I tried to identify which of 12 crystals that contain selenium has a shear modulus matching 28.0 GPa within 0.7 GPa. For this I ran Stillinger-Weber calculations in LAMMPS, one candidate at a time.

Earlier calculations give the volume per atom for every candidate. I list them below.

<table>
<tr><th>candidate</th><th>structure</th><th>volume per atom (Å³)</th></tr>
<tr><td>ZnCd2HgSe2S2</td><td>P3m1</td><td>25.1</td></tr>
<tr><td>Cd2Hg3Te4Se</td><td>C2</td><td>32.5</td></tr>
<tr><td>Hg6Te3SeS2</td><td>P31m</td><td>29.6</td></tr>
<tr><td>Zn2HgTe2Se</td><td>I-4m2</td><td>28.0</td></tr>
<tr><td>Zn10TeSe3S6</td><td>P1</td><td>21.7</td></tr>
<tr><td>Cd3HgTe2Se2</td><td>P3m1</td><td>30.7</td></tr>
<tr><td>ZnCd5SeS5</td><td>P2</td><td>24.4</td></tr>
<tr><td>Zn4HgSe2S3</td><td>R3m</td><td>22.0</td></tr>
<tr><td>Zn4TeSe3</td><td>R3m</td><td>24.3</td></tr>
<tr><td>Zn3CdTe2SeS</td><td>Cm</td><td>26.0</td></tr>
<tr><td>ZnSe</td><td>R3m</td><td>22.8</td></tr>
<tr><td>Zn5Te2Se2S</td><td>R3m</td><td>24.6</td></tr>
</table>

For crystals that contain selenium, earlier results suggest that the shear modulus is mostly lower when the volume per atom is larger. I used this rule to pick candidates.

The search started with ZnSe, whose shear modulus turned out to be 27.1 GPa.

Since the result was below the target, I moved to a smaller volume per atom and tried Zn4HgSe2S3 (22.0 Å³), which gave 27.9 GPa.

This crystal is the one I was looking for, so the search ended there.